The question is which share of Nb replaced by W brings the volume per atom of NbVC (P3m1) to 12.19 Å³ within 0.05 Å³. I calculate this with TPSS in VASP. I can give results for 0, 33.3, 66.7 and 100 % only, since these are the settings at which runs are possible.

The first run, at 100 %, gives 11.60 Å³. The first run uses the setting at one end of the range and gives a value that is too low. Only settings on one side remain, so 66.7 % comes next. It gives 11.90 Å³. A linear estimate gives about 35 %. The nearest setting to that is 33.3 %, where the result is 12.22 Å³. That is close enough to the target of 12.19 Å³, and the search ends here.

I collect the runs from this section in the following table, in chronological order.

```
share replaced (%)  volume per atom (Å³)
100                                11.60
66.7                               11.90
33.3                               12.22
```